In this example we had 14 crystals that contain arsenic and wanted to find one with a formation energy of -0.476 eV/atom, within 0.090 eV/atom. We calculated the formation energy with PBE+U in VASP, one candidate at a time.

Before starting, we collected the volume per atom of every candidate from earlier calculations, as shown in the following table.

```
candidate,structure,volume per atom (Å³)
GdAsO3,P2_1/c,14.81
Gd2Ni12As4P3,P-6,13.36
CrFeAsO5,C2/c,12.35
LiMnAs2O7,C2,12.33
Sr2CrAsO6,Fm-3m,11.72
Li6Eu6As17,I-43m,23.70
EuDyRh2As4,Immm,20.05
Gd3Pd20As6,Fm-3m,17.18
MnAs2PO9,C2/c,13.93
KMn2As2O8,R-3,15.75
EuCo5As3,Cmcm,14.73
La3EuPt5As8,Amm2,22.10
Ti2MnAs2O10,P2_1/c,13.37
Eu2Au12As6P,P-3,20.85
```

From earlier results we knew that, for crystals that contain arsenic, the formation energy mostly rose with the volume per atom. So when we needed a higher formation energy, we looked at candidates with a larger volume per atom. The first candidate was La3EuPt5As8, and its formation energy came out as -0.841 eV/atom. Since the value was too low, the next candidate needed a larger volume per atom. We took Li6Eu6As17 (23.70 Å³), which gave -0.497 eV/atom. This was the crystal we had been looking for, so the search stopped here.